**Determination of the share of Zn replaced by Mg that yields a target entropy at 298 K in ZnTe (zinc blende)**

Using Quantum ESPRESSO at the PBEsol level, we search for the share of Zn replaced by Mg at which the entropy at 298 K of ZnTe (zinc blende) equals 40.49 J/(K·mol of atoms) within 0.10 J/(K·mol of atoms). Runs could be performed exclusively at 0, 25, 50, 75 and 100 %, and no intermediate settings were considered.

A first calculation is made at 0 %, giving 40.75 J/(K·mol of atoms).

A result that is too high at the outermost setting leaves only one direction open. The subsequent run therefore used 50 %, for which the value was 40.03 J/(K·mol of atoms).

A linear estimate from the last two runs gives about 18 %. The nearest setting that can be used is 25 %, yielding 40.51 J/(K·mol of atoms).

This value lies within the tolerance, and the search therefore ends after three runs.